Search over pressure for a wanted lattice parameter a of Ba3Ti2SnO9 (P4/mmm)

At which pressure does the lattice parameter a of Ba3Ti2SnO9 (P4/mmm) come to 3.9444 Å, within 0.0060 Å? Calculations with rigid-ion Morse, run in LAMMPS 22 Jul 2025, are used to settle this. Calculations are limited to a fixed set of settings, namely 0, 4, 8 and 16 GPa.

The search begins at 0 GPa, where the calculation gives 4.0603 Å. It is known that pressure usually shortens the lattice parameters. With the value so far too high, the workflow continues on the side this indicates and calculates 8 GPa, which yields 3.9983 Å. The linear estimate from the last two runs is about 15.0 GPa. Taking the nearest available setting, 16 GPa, the calculation gives 3.9478 Å. The value is close enough to the target, and the workflow ends the search at this point.